# Tuning the mean nearest-neighbour distance of Al5GaN6 (P31m) by strain along [0001] under uniaxial stress

At which strain along [0001] under uniaxial stress does the mean nearest-neighbour distance of Al5GaN6 (P31m) reach 1.8780 Å, within 0.0007 Å? LDA calculations in CP2K answer this. You can run the calculation at -4.5, -3, -1.5 and 0 %, but at no other setting.

A first calculation at −3 % yields 1.8679 Å.

The value so far is too low. Since stretching a crystal usually moves its atoms apart, the next setting is −1.5 %, which gives 1.8732 Å.

A straight line through the last two results points to roughly −0.1 %. We take 0 %, the nearest setting available, and get 1.8775 Å.

That meets the target 1.8780 Å within the tolerance. Search complete after three runs.